The aim here is to find, among 14 crystals that contain lithium, one with a band gap of 2.342 eV to within 0.200 eV. Each candidate is calculated in turn using HSE06 in VASP 6.6.1. We used crystal structures relaxed earlier with PBE.

Each candidate's mean atomic mass is known in advance, as the following table shows.

```
candidate      structure  mean atomic mass (u)
Li2NbVO6             R-3                 25.37
Li2AlGaO4         C222_1                 21.82
LiTaS2          P6_3/mmc                 63.00
KLiO        half-Heusler                 20.68
LiSbSeS               Pm                 59.93
LiTi2AlO6           Pmm2                 22.57
LiAlS2               R3m                 24.51
Li2Sb2SeS3            Pm                 54.07
Li3SbO4           Pmn2_1                 25.82
Li6CoO4         P4_2/nmc                 14.96
Li3SnC2             Imm2                 27.26
NaLiMn2Se4            Pm                 56.96
Li2V3MnO8            R3m                 24.97
LiMnPO4             Pnma                 22.41
```

Earlier work on crystals that contain lithium suggests a helpful rule for them: where the mean atomic mass is higher, the band gap is mostly smaller. This guides the choice. First up is Li6CoO4, which gives 4.026 eV. Since the result is above the target, the next candidate should have a higher mean atomic mass. We pick Li3SnC2 (27.26 u), which gives 0.775 eV. A linear estimate from the last two results points to a mean atomic mass near 21.33 u. The nearest remaining candidate is Li2AlGaO4, at 21.82 u, which yields 5.564 eV. From a linear estimate based on the last two results, the target lies at a mean atomic mass of about 25.48 u. Among those left, Li2NbVO6 is nearest (25.37 u) and gives 2.382 eV. This crystal fits the target of 2.342 eV, which ends the search.